# Finding a target ionisation energy in films that contain zinc

Which of 14 films that contain zinc has an ionisation energy of 6.04 eV, within 0.06 eV? We calculate the ionisation energy one candidate at a time with HSE06 in the unnamed plane-wave code.

For each candidate, the band gap is known from earlier calculations:

| candidate | crystal structure | film | band gap (eV) |
|---|---|---|---|
| ZnTe(11-20) | P6_422 | 9.2 Å | 1.31 |
| SrZnO2(010) | Pnma | 5.0 Å | 2.50 |
| Zn2Cd3Te3S2(11-20) | R3m | 8.5 Å | 2.35 |
| ZnInAsSe(11-20) | R3m | 16.7 Å | 1.54 |
| Mg2ZnCd2S5(100) | Imm2 | 6.0 Å | 3.15 |
| MgZnTe2(110) | I-42d | 6.7 Å | 2.75 |
| ZnSiO3(11-20) | R-3 | 7.1 Å | 4.70 |
| ZnCd4Te4Se(100) | I-4m2 | 9.0 Å | 2.12 |
| Mg2ZnSe2S(100) | Cmc2_1 | 12.3 Å | 3.63 |
| ZnBeTe2(110) | I-42d | 6.2 Å | 2.25 |
| Mg2Zn3TeSe4(11-20) | R3m | 6.2 Å | 3.05 |
| Mg2Zn2HgSe5(100) | I-4m2 | 8.3 Å | 2.23 |
| ZnAlNO(100) | Pca2_1 | 8.2 Å | 3.07 |
| Zn2GeSnAs4(100) | I-4 | 8.6 Å | 0.61 |

For films that contain zinc, those with a larger band gap mostly have a higher ionisation energy. We use this to choose the next candidate.

First candidate: Zn2Cd3Te3S2(11-20), with 5.96 eV.

Too low. Next is SrZnO2(010), whose band gap is larger, at 2.50 eV. The result is 4.83 eV.

Against the rule of thumb, SrZnO2(010) moves away from the target. The band gap is not all that matters. Since the result is too low, the next candidate has a larger band gap: Mg2ZnSe2S(100), at 3.63 eV, giving 6.72 eV.

A line through the last two points suggests a band gap of roughly 3.22 eV. Among those left, Mg2ZnCd2S5(100) is closest at 3.15 eV and gives 6.56 eV.

The value is above the target. We move to a smaller band gap and try MgZnTe2(110) (2.75 eV), which gives 6.00 eV.

The result meets the target of 6.04 eV, so this is our crystal.